At which biaxial strain in the (001) plane does the volume per atom of InAu2PdSn4 (P2/m) reach 24.391 Å³, within 0.010 Å³? We answer this with calculations using SevenNet-l3i5 in SevenNet. The available settings are -0.75, 0, +0.75 and +1.5 %, and runs can only be done at these values.

The calculation at 0 % comes first and gives 24.459 Å³.

Our result is too high, so we need to move the setting. We know that stretching a crystal usually gives it more volume. That points us to −0.75 %, which gives 24.387 Å³.

Good, that lies within the tolerance of the target value. The search ends here.

Interpolating between the runs, the value would be exactly 24.391 Å³ at about −0.708 %.